## Finding a target minimum direct gap among sheets that contain germanium

To find, among 11 sheets that contain germanium, the one with a minimum direct gap of 0.959 eV, within 0.050 eV, I calculated the candidates one by one using PBE+D3(BJ) in the unnamed code.

The following table gives the mean nearest-neighbour distance of all the candidates, as found in earlier calculations.

\begin{tabular}{lrr}
\hline
candidate & form & mean nearest-neighbour distance (Å) \\
\hline
SiGeP2 & single layer & 2.30 \\
GeSn2Se5S & 2 layers & 2.60 \\
ZrGeTe4 & single layer & 2.74 \\
GeSn2Se6 & 3 layers & 2.62 \\
GeSnSe2S2 & 2 layers & 2.52 \\
Ga3TlGe4Te4 & single layer & 2.55 \\
Ge2SnSe3S3 & single layer & 2.51 \\
GeAsSe & 3 layers & 2.41 \\
SiGe5AsP5 & single layer & 2.34 \\
GeP & 2 layers & 2.36 \\
GeSnSe3S & 4 layers & 2.54 \\
\hline
\end{tabular}

For sheets that contain germanium, earlier results show the mean nearest-neighbour distance and minimum direct gap mostly move in opposite directions: where the mean nearest-neighbour distance is larger, the minimum direct gap is mostly smaller. That guided the choice.

My first choice was GeSnSe2S2, and its minimum direct gap turned out to be 0.348 eV. This was too low, which called for a smaller mean nearest-neighbour distance. I chose GeP at 2.36 Å, and the result was 0.966 eV. That makes this crystal the one being looked for, and the search stops here.